**Crystals that contain aluminium: selection by band gap**

The search covers 13 crystals that contain aluminium, with the goal of a band gap of 3.89 eV to within 0.10 eV. Candidates are calculated one by one with PBEsol+D3(BJ) as implemented in GPAW. For each candidate, the volume per atom has already been calculated. These values are given in the table that follows.

| candidate | structure | volume per atom (Å³) |
|---|---|---|
| Al4GaInAs6 | C222 | 23.090 |
| AlGa2As2N | I-4m2 | 18.177 |
| AlGa2B3As3N3 | P-62m | 15.042 |
| Al2O3 | R-3c | 8.534 |
| AlCuO2 | P6_3/mmc | 9.829 |
| AlGa2InP4 | P-42m | 21.154 |
| LiAlO2 | P6_3/mmc | 9.767 |
| AlGa2Sb3 | P3m1 | 27.861 |
| AlInP2 | P-4m2 | 22.161 |
| AlAgO2 | P6_3/mmc | 10.807 |
| AlAuO2 | P6_3/mmc | 11.014 |
| GaAlSb2 | R3m | 27.979 |
| AlAgSe2 | I-42d | 23.366 |

Among crystals that contain aluminium, a larger volume per atom has mostly gone with a smaller band gap in earlier results, and the search makes use of this.

Starting with AlAgO2, the search obtains a band gap of 1.59 eV. Because the last result is too low, the search moves to a crystal with a smaller volume per atom, namely Al2O3 (8.534 Å³). The result is 6.08 eV. The last two results, joined by a straight line, indicate a volume per atom of about 9.643 Å³. The next candidate is therefore LiAlO2, whose volume per atom of 9.767 Å³ is closest, and the calculation gives 3.86 eV. That result is within the tolerance, so this is the crystal that was sought.